At which pressure the volume per atom of In3BrO4 (P4/mmm) reaches 13.6 Å³, within 0.1 Å³, is determined below by a series of SevenNet-l3i5 calculations in SevenNet 0.13.0. The available runs are restricted to the settings 0, 4, 8 and 16 GPa.

The search starts at 0 GPa, where the result is 16.4 Å³.
As the current value is too high and pressure lowers the volume per atom, the search moves to 8 GPa. The result there is 14.7 Å³.
A linear estimate from the last two runs places the target near 13.2 GPa. The closest setting available, 16 GPa, yields 13.6 Å³.
The result agrees with the target of 13.6 Å³ within the tolerance, so no further run is needed.